Calculations with PBE in VASP 6.6.1 are used to find the share of N replaced by As that brings the volume per atom of LaN (rock salt) to 22.8 Å³ within 0.6 Å³. Calculations are available only at the following settings: 0, 25, 50, 75 and 100 %.

At 75 %, the initial run gives 27.3 Å³. The result lies above the target. To establish the direction, a second run is carried out at 25 %, which yields 21.8 Å³. The results at 25 % and 75 % lie on either side of the target. A run at 50 %, between them, gives 24.7 Å³. No setting is found. The target of 22.8 Å³ falls between the results of 25 % and 50 %, which are adjacent settings, and neither is within the tolerance. The result for 25 %, 21.8 Å³, is the closer of the two. Linear interpolation gives about 34 % as the setting that would meet the target.